**Finding the biaxial strain in the (0001) plane that gives SiC (R3m) a chosen maximum zone-centre phonon frequency without LO shift**

What biaxial strain in the (0001) plane gives SiC (R3m) a maximum zone-centre phonon frequency without LO shift of 948 cm⁻¹, within 2 cm⁻¹? PBEsol calculations in the unnamed code provide the answer. Calculations are available only at -1.6, -0.8, 0, +0.8 and +1.6 %.

At 0 %, the first run gives 940 cm⁻¹.

A second run is needed to find the direction, as the value is too low. At -0.8 % it gives 949 cm⁻¹.

That is close enough to 948 cm⁻¹. The search needed two runs in all.

Interpolating between the runs gives about -0.711 % for exactly 948 cm⁻¹.